Searching crystals that contain phosphorus for a target formation energy

The question here is which of the 14 crystals that contain phosphorus comes to a formation energy of −0.74 eV/atom, to within 0.03 eV/atom. Calculations are done one candidate at a time, with SCAN+rVV10 in VASP 6.6.1.

The candidates and their previously known mean atomic mass are listed here.

| candidate | structure | mean atomic mass (u) |
|---|---|---|
| SiSnP2 | I-42d | 52.19 |
| Al2GaInP4 | P3m1 | 45.30 |
| In3AsP2 | I-4m2 | 80.22 |
| AlGaBP3 | P3m1 | 33.41 |
| SiSnPb2P4 | I-4 | 85.64 |
| Mo3As2P | P-62c | 78.11 |
| AlGaPN | Pmc2_1 | 35.42 |
| CuAg2PS4 | I-4 | 54.81 |
| AlTlPN | Pmc2_1 | 69.09 |
| Al3CuP2Se2 | P-4m2 | 45.55 |
| Ga4InSb4P | I-4 | 91.17 |
| AlGeP | P3m1 | 43.53 |
| In4SbAs2P | P-42m | 95.23 |
| Mo3AsP2 | P-62c | 70.79 |

Earlier work on crystals that contain phosphorus suggests that their mean atomic masses and formation energies mostly rise together, a higher mean atomic mass going with a higher formation energy. That guided the selection here.

1. A first calculation for In4SbAs2P returns −0.23 eV/atom.
2. To bring the value down, a candidate with a lower mean atomic mass is needed. SiSnP2, whose mean atomic mass is 52.19 u, gives 0.07 eV/atom.
3. SiSnP2 did not follow the expected tendency and moved away from the target, so mean atomic mass is only a partial guide. Further candidates follow. To bring the value down, a candidate with a lower mean atomic mass is needed. AlGaPN, whose mean atomic mass is 35.42 u, gives −0.72 eV/atom.

The result lies within the tolerance, which makes this the crystal being looked for.